Problem: at which biaxial strain in the (0001) plane does the minimum direct gap of AlGa2N3 (P3m1) reach 2.55 eV, within 0.02 eV? We answer this with r2SCAN calculations in VASP 6.6.1. Calculations are available only at the following settings: 0, +1, +2 and +3 %.

Starting at 0 %, the calculation yields 2.78 eV. Our first choice was an extreme setting, and it produced a value that is too high. Only one side of the range is left to search. Running +1 % gives 2.70 eV.

A straight line through the last two runs reaches the target at about +2.9 %. The nearest available setting is +3 %, which gives 2.36 eV. From a linear estimate based on the last two results, the target lies near +1.9 %. At +2 %, the closest setting, the result is 2.55 eV. With 2.55 eV at +2 %, the target is met. In total, four runs were needed.